The task is to find which of 15 crystals of three elements has a band gap of 2.2 eV, within 0.1 eV. The band gap is calculated for one candidate at a time, with PBE+U in Quantum ESPRESSO 7.5. Before these calculations, the structures were relaxed with PBE, which is not the method used for the values themselves.

The following list gives the known mean atomic mass for all candidates.

```
candidate,structure,mean atomic mass (u)
Cu2GeO2,C2/c,46.3
Zn2TeSe,R3m,84.3
ZrTiO4,P2_12_12,33.8
SiGeO4,Cmmm,27.5
TaSbO5,P2/m,54.7
Hg2TeSe,R3m,151.9
Zr3HfO8,Immm,48.3
Mg3Zn2O5,C2/m,28.4
HfTi3O8,P2,37.5
Cd2SiO4,I4/mmm,45.3
HfTi3O8,Immm,37.5
SrCu2O2,I4_1/amd,49.3
HfTiO4,I4_1md,48.4
Ca2SiO4,I4/mmm,24.6
La2Ti2O7,Cmc2_1,44.1
```

Earlier results for crystals of three elements show that those with a higher mean atomic mass mostly have a smaller band gap, and we use this to guide the choice of the next candidate.

La2Ti2O7 is calculated first, and its band gap is 3.2 eV. The result is too high, so we pick TaSbO5, which has a higher mean atomic mass of 54.7 u. Its calculation gives 0.5 eV. A linear estimate based on the last two results gives a mean atomic mass of about 48.0 u, and Zr3HfO8, with 48.3 u, is closest among the remaining candidates. Its result is 3.6 eV. The value is too high. A higher mean atomic mass should help, so we take SrCu2O2, whose mean atomic mass is 49.3 u, and obtain 2.2 eV. This is the crystal we were looking for, so the search ends here after four runs.